# Ta2C (CdI2 type): the biaxial strain in the (0001) plane needed for a wanted volume per atom

I search for the biaxial strain in the (0001) plane that brings the volume per atom of Ta2C (CdI2 type) to 12.902 Å³ ± 0.040 Å³, calculating with LDA in SIESTA 5.4.2. The settings I can compute are limited to -2.4, -1.2, 0, +1.2 and +2.4 %.

Starting at +2.4 %, I get 13.775 Å³.

So far the result is too high. Because stretching a crystal usually gives it more volume, the next run used +1.2 %. It gives 13.548 Å³.

A straight line through the last two runs reaches the target at about -2.2 %. The nearest available setting is -2.4 %, which gives 12.878 Å³.

This meets the target within the tolerance, which ends the search after three runs.